Which of 11 crystals of space group R3m has a minimum direct gap of 7.03 eV, within 0.20 eV? Minimum direct gap is calculated one candidate at a time with PBE0@PBE in GPAW. All structures had been relaxed with r2SCAN before these calculations.

Known mean atomic mass of the candidates:

| candidate | mean atomic mass (u) |
|---|---|
| AgCNO | 37.5 |
| Tl3AsSe3 | 132.1 |
| Al2SbAs | 62.7 |
| Zn3CdSe3S | 72.2 |
| Al2SbP | 51.7 |
| NaCNO | 16.3 |
| Al2O3 | 20.4 |
| Na2Hf3Cl8 | 66.5 |
| K4ZnAsP | 46.8 |
| MgHgTe2 | 120.0 |
| AlBiO3 | 56.8 |

For crystals of space group R3m, earlier results link a higher mean atomic mass mostly to a smaller minimum direct gap, which guides the next choice.

1. The first candidate, Al2SbP, gives 1.75 eV.
2. That is too low, so the next candidate has a lower mean atomic mass: NaCNO, with 16.3 u. It gives 6.90 eV.

This crystal meets the target of 7.03 eV within tolerance. Search ends.